The aim is to find, among 8 crystals that contain silicon, one with an effective hole mass of 0.63 mₑ ± 0.05 mₑ. Candidates are calculated one by one with optB88-vdW in VASP 6.6.1. The geometries used here come from a prior PBE relaxation. The table below lists the band gap of each candidate from earlier calculations.

```
candidate   structure  band gap (eV)
Ti2Pt2SiGe        R3m          0.890
SiGeO4         I4_1md          2.766
SiGe              R3m          0.525
SiC               R3m          2.116
SnSiO4         I4_1md          2.187
SiGe               Cm          0.595
MgSiO3           C2/m          4.555
Si4SnC5          P3m1          0.866
```

Earlier data on crystals that contain silicon show a trend. A larger band gap mostly comes with a larger effective hole mass.

The first candidate is Ti2Pt2SiGe. Its effective hole mass comes out at 0.71 mₑ. The value is above the target, so we pick a smaller band gap. Si4SnC5 has 0.866 eV and gives 0.60 mₑ. That is within the tolerance, so this crystal is the one sought. The search took two runs.